For W (bcc), the pressure is varied until the Fermi velocity is within 0.010 ×10⁵ m/s of 8.107 ×10⁵ m/s. All runs use RPBE in SIESTA. The permitted settings are 0, 3, 6 and 9 GPa. No other values can be requested.

A first calculation at 3 GPa gives 7.953 ×10⁵ m/s. Below target, direction unknown. Next run at 0 GPa: 7.873 ×10⁵ m/s. Fitting a straight line to the last two results puts the target near 8.8 GPa. The run at 9 GPa, the closest available setting, gives 8.102 ×10⁵ m/s. This value meets the target within the tolerance, and the search is finished after three runs.